Here we search among crystals. There are 15 crystals that contain hafnium to choose from. We want a volume per atom of 14.37 Å³ (within 0.50 Å³). Each calculation uses VASP with PBE and covers one candidate. Each candidate's mean atomic mass is known in advance. The table gives it:

```
candidate	structure	mean atomic mass (u)
Hf2C	antifluorite	123.00
LaHf3	Cu3Au type	168.59
HfSi2B4	P-42m	39.70
HfO2	Pca2_1	70.16
HfB5C2	P6mm	32.07
Hf3Si2O	P-6m2	101.27
LiHf2O2	P-3m1	79.18
ScHf2O2	P4/mmm	86.79
HfH2F2	I4/mmm	43.70
Sc3Hf	I4/mmm	78.34
Hf2NO	P4/mmm	96.75
Hf2AuSb3	P-4m2	153.21
HfTi2Ge3	P6/mmm	82.02
HfBF	P4_2/mmc	69.43
HfB	WC type	94.65
```

Among crystals that contain hafnium, a higher mean atomic mass mostly goes with a larger volume per atom. This guides our choice. We start with LaHf3. The result is 24.89 Å³. Too high, so the next pick has a lower mean atomic mass. That is HfTi2Ge3, at 82.02 u, and it comes out at 17.89 Å³. A linear estimate gives a mean atomic mass of about 38.49 u. We choose HfSi2B4, whose mean atomic mass of 39.70 u is the closest remaining. The calculation gives 11.00 Å³. Fit a straight line to the last two points. The target falls at a mean atomic mass of roughly 60.40 u. We pick HfBF (69.43 u), the nearest one left. We get 14.54 Å³. This crystal is the one we were looking for.